Among 11 crystals that contain vanadium, we look for one whose volume per atom comes to 16.09 Å³ within 0.30 Å³, calculating the volume per atom with PET-OMat-S in UPET for one candidate after another.

The table below lists the mean atomic mass, already known, for each of the candidates.

```
candidate  structure  mean atomic mass (u)
TmVO4       I4_1/amd                 47.31
VMnB            Fmmm                 38.90
HfVSiGe         Pmm2                 82.54
V5CN4           I4/m                 32.27
V4Ni4N          Imm2                 50.28
MgV2O6          C2/m                 24.69
Zr2VMn4W        R-3m                 79.62
Li6VPO8           Pm                 15.72
Hf3VCN3         I4mm                 80.06
Zr2HfVO8       P-4m2                 44.99
ZrVSi         P4/nmm                 56.75
```

Among crystals that contain vanadium, a higher mean atomic mass has mostly gone together with a larger volume per atom in earlier results. The search makes use of this tendency. The search starts with Hf3VCN3, and the result is 11.38 Å³. As the last result is too low, we move to HfVSiGe, whose mean atomic mass is higher at 82.54 u, and obtain 16.18 Å³. This meets the target 16.09 Å³ within the tolerance, and the search among the crystals concludes after two runs.